## Dependence of the volume per atom of Al2SbP (P3m1) on strain along [11-20] under uniaxial stress

The question is which strain along [11-20] under uniaxial stress gives Al2SbP (P3m1) a volume per atom of 24.310 Å³, allowing 0.010 Å³. It is settled by PBEsol calculations in the unnamed code. Of all possible settings, only -1.5, -1, -0.5 and 0 % are covered by calculations.

A first calculation at 0 % returns 24.506 Å³. Given that stretching a crystal usually gives it more volume, and that the present result is too high, the search continues with −0.5 %. The value there is 24.444 Å³. Drawing a straight line through the two latest results puts the target near −1.58 %. At −1.5 %, the nearest setting, the result is 24.316 Å³. With that, the result lies within the tolerance, and the search stops after three runs.